# Matching a target band gap among crystals that contain gallium

Target: a band gap of 3.79 eV, within 0.10 eV. Candidates: 13 crystals that contain gallium. Method: WC in SIESTA, one calculation per candidate.

Earlier calculations already give the volume per atom of each candidate:

```json
[
  {"candidate": "Ga5InSb3As3", "structure": "P3m1", "volume per atom (Å³)": 27.0},
  {"candidate": "NbGaC2", "structure": "P6_3mc", "volume per atom (Å³)": 13.4},
  {"candidate": "LiGaO2", "structure": "I4_1/amd", "volume per atom (Å³)": 8.9},
  {"candidate": "GaSb2P3", "structure": "P-6m2", "volume per atom (Å³)": 25.2},
  {"candidate": "AlGa2BP2N2", "structure": "Pm", "volume per atom (Å³)": 13.6},
  {"candidate": "Zn3GaInO6", "structure": "R3m", "volume per atom (Å³)": 11.9},
  {"candidate": "Al2GaAsP2", "structure": "Imm2", "volume per atom (Å³)": 21.5},
  {"candidate": "Ga2S3", "structure": "Imm2", "volume per atom (Å³)": 21.2},
  {"candidate": "Al5GaN6", "structure": "P31m", "volume per atom (Å³)": 10.7},
  {"candidate": "KNaGa2O4", "structure": "P-1", "volume per atom (Å³)": 11.5},
  {"candidate": "AlGa2SbAs2", "structure": "P3m1", "volume per atom (Å³)": 25.4},
  {"candidate": "GaCd2CuSe4", "structure": "Cm", "volume per atom (Å³)": 25.5},
  {"candidate": "GaSb2AsP2", "structure": "Imm2", "volume per atom (Å³)": 26.4}
]
```

Previous results for crystals that contain gallium point to a simple pattern. Where the volume per atom is larger, the band gap is mostly smaller, and the search follows that.

We start with GaCd2CuSe4. Its band gap comes out at 0.00 eV. Too low, so the next pick has a smaller volume per atom. That is Al5GaN6, at 10.7 Å³, and it comes out at 3.78 eV. This is the crystal we were looking for, found after two runs.